A target density among crystals that contain nickel

Among 13 crystals that contain nickel, one with a density of 9.358 g/cm³, within 0.300 g/cm³, is sought. Candidates are calculated one at a time with revPBE in SIESTA.

The known mean atomic masses of the candidates are listed below.

```
candidate	structure	mean atomic mass (u)
Ni2PtIrSi4	Pm	77
NiW	CsCl type	121
LiY2MgNi	Cmmm	54
NiAs	NiAs type	67
Ni2AuGe	Heusler	97
Ni2AuSb	Heusler	109
Ca2MgNi3H9	P-3m1	19
VNi4Mo	C2/m	64
ZrNiSi2	P4/mmm	52
CoNiSiGe	Pmn2_1	55
Co2NiS4	C2/m	44
AlNiCu2	F-43m	53
V6CoNi	Pm-3	53
```

Among crystals that contain nickel, a higher mean atomic mass mostly goes with a higher density, according to earlier results. The choice of candidate follows this.

The search starts with ZrNiSi2, which gives 5.779 g/cm³. That is too low, so a crystal with a higher mean atomic mass comes next: Ni2AuGe, with 97 u. It gives 11.681 g/cm³. The last two results, joined by a straight line, suggest a mean atomic mass of about 79 u. Among the remaining crystals, Ni2PtIrSi4 at 77 u is closest. It gives 9.217 g/cm³. This crystal is the one that was looked for, so the search ends here.